Goal: one of 14 films with (010) faces that contain copper with a work function of 4.912 eV, within 0.040 eV. Candidates are calculated singly with PBEsol in GPAW. From earlier calculations I already have the mean nearest-neighbour distance for every candidate:

\begin{tabular}{lrrr}
\hline
candidate & crystal structure & film & mean nearest-neighbour distance (Å) \\
\hline
Ce2ZnCu3(010) & Cm & 4.4 Å & 2.485 \\
TiCuMo2(010) & – & 9 Å, Cu at the surface & 2.552 \\
Al3Cu(010) & C2/m & 6.9 Å & 2.616 \\
Al5Cu3Ir(010) & Imm2 & 19.5 Å & 2.485 \\
CuIrGe2(010) & Pnnm & 13.1 Å & 2.451 \\
In8CuAu(010) & C222 & 11.9 Å & 2.728 \\
NiCu5(010) & C2/m & 3.8 Å & 2.432 \\
AlCuAg2(010) & Cm & 8.9 Å & 2.540 \\
Cu3AgPt2(010) & Amm2 & 5.5 Å & 2.597 \\
AlCu(010) & P2\_1/m & 8.1 Å & 2.449 \\
Fe3Co5Cu2(010) & – & 10 Å, Cu at the surface & 2.380 \\
CdCuGe(010) & Ima2 & 6.3 Å & 2.563 \\
CuAsS(010) & Pnma & 7.5 Å & 2.237 \\
CuRuBC(010) & Amm2 & 3.5 Å & 1.870 \\
\hline
\end{tabular}

Earlier results for films with (010) faces that contain copper show that those with a larger mean nearest-neighbour distance mostly have a smaller value of work function. I use this to choose the next candidate.

The search begins with Al3Cu(010). Its work function is 4.234 eV.

That is too low, so I take a crystal with a smaller mean nearest-neighbour distance next: CuAsS(010), whose mean nearest-neighbour distance is 2.237 Å. It gives 5.061 eV.

The straight line through the last two results crosses the target at a mean nearest-neighbour distance near 2.305 Å. The nearest candidate still open is Fe3Co5Cu2(010), with 2.380 Å, and its result is 4.896 eV.

This meets the target: Fe3Co5Cu2(010) has 4.896 eV, found in three runs.